The target is a formation energy of -2.663 eV/atom, within 0.100 eV/atom. The candidates are 9 crystals that contain lithium. They are calculated one after the other with PBEsol in the unnamed plane-wave code.

Below are the candidates with their volume per atom, taken from earlier calculations.

```
candidate,volume per atom (Å³)
LiEuHfWO6 (F-43m),12.650
Li5TiAs2N (P4/mmm),13.393
LiScO2 (P6_3/mmc),12.326
LiGaSiSe4 (I-4),24.187
LiGaSb (P6_3/mmc),20.274
LiAgB2O4 (I-4),8.450
LiDy4MnCd2 (R-3m),24.380
LiMgAuSn (F-43m),18.006
Li5MoAs2N (P4/mmm),13.178
```

Among crystals that contain lithium, those with a larger volume per atom mostly have a higher formation energy. We use this trend to choose the next candidate. The search begins with LiDy4MnCd2. The result is -0.066 eV/atom. Since the result is too high, the next choice is LiScO2, with a smaller volume per atom of 12.326 Å³. The calculation gives -2.901 eV/atom. A straight line through the last two results puts the target at a volume per atom of about 13.338 Å³. Of the remaining candidates, Li5TiAs2N comes nearest, at 13.393 Å³. It gives -0.748 eV/atom. By a linear estimate, the target corresponds to a volume per atom of about 12.444 Å³. Among those left, LiEuHfWO6 (12.650 Å³) is closest. The calculation gives -2.697 eV/atom. The result matches the target within the tolerance. The search ends with this crystal after four runs.